We sought the biaxial strain in the (001) plane at which the density of SiS2 (I-42d) reaches 2.500 g/cm³ to within 0.005 g/cm³, using PBE+D3(BJ) calculations in CP2K 2026.2. Runs are available at -4.5, -3, -1.5 and 0 % and at no other settings.

The search started at 0 %, where the value obtained was 2.430 g/cm³. The current result was too low, and given that stretching a crystal usually lowers its density, the appropriate next setting was −1.5 %. This run returned 2.464 g/cm³.

From a linear estimate through the last two runs, the target should be reached at roughly −3.1 %. At −3 %, the closest accessible setting, the value was 2.499 g/cm³. The result is within the tolerance, and no further runs were needed. In total the search took three runs.

A complete record of these runs, given in the order in which they were performed, appears in the table below.

```
strain (%)  density (g/cm³)
0                     2.430
−1.5                  2.464
−3                    2.499
```